# Selecting a candidate by effective hole mass from crystals that contain nitrogen

This memo reports a search among 9 crystals that contain nitrogen for one with an effective hole mass of 0.69 mₑ, to within 0.01 mₑ. Candidates are calculated one after another with PBE using the unnamed plane-wave code. Known values of the band gap, from earlier calculations, are as follows.

```
candidate          band gap (eV)
Y2ScAlN4 (R-3m)              0.3
Ga3In2N5 (C2)                0.5
Si2Ge3SnN8 (R-3m)            1.3
YScAlN3 (C2/c)               0.6
Sc3GaN4 (R-3m)               0.6
Si4GePbN8 (Pm)               1.4
GaAl3N4 (Cm)                 3.3
Y2ScInN4 (R-3m)              0.9
Y2ScGaN4 (R-3m)              0.6
```

Among crystals that contain nitrogen, a larger band gap has mostly gone with a larger effective hole mass in earlier results, and the search uses this as a guide.

Y2ScGaN4 was calculated first and gives 0.56 mₑ.

That is too low, so a crystal with a larger band gap is next: Y2ScInN4, with a band gap of 0.9 eV. It gives 0.44 mₑ.

The result for Y2ScInN4 moved away from the target, against the rule of thumb, so band gap is not all that counts. The search continues. Next, Si4GePbN8, picked for its larger band gap of 1.4 eV because the last value was too low. It returns 1.56 mₑ.

On a linear estimate, the target corresponds to a band gap of about 1.0 eV. Running Si2Ge3SnN8, the closest remaining candidate at 1.3 eV, gives 0.69 mₑ.

Since this crystal fits, the search stops after four runs.